# Finding the biaxial strain in the (100) plane that gives Bi4AsTe4I (C2/m) a wanted density

This entry determines, by PBE+D3(BJ) calculations in VASP 6.6.1, the biaxial strain in the (100) plane at which Bi4AsTe4I (C2/m) attains a density of 7.683 g/cm³ within 0.009 g/cm³. I can only run calculations at the following settings: 0, +1, +2 and +3 %.

The run at +3 % comes first and gives 7.627 g/cm³. I next try +2 %, because the current value is too low and stretching a crystal usually lowers its density. The run gives 7.686 g/cm³.

With this value inside the tolerance, the search is complete after two runs. Exactly 7.683 g/cm³ would, by interpolation between the runs, lie at about +2.05 %.